Tuning the density of TiAl8NiCu2 (P422) by biaxial strain in the (110) plane

The question here is the biaxial strain in the (110) plane at which the density of TiAl8NiCu2 (P422) comes to 4.123 g/cm³, within 0.010 g/cm³. It is answered by calculations with PBEsol in VASP. Calculations can be done at -2.4, -1.2, 0, +1.2 and +2.4 % and at no other setting.

At +2.4 %, the first run gives 4.026 g/cm³.

It is known that stretching a crystal usually lowers its density. With the current value too low, the search continues at 0 %, which yields 4.120 g/cm³.

With 4.120 g/cm³ at 0 %, the target of 4.123 g/cm³ is met after two runs.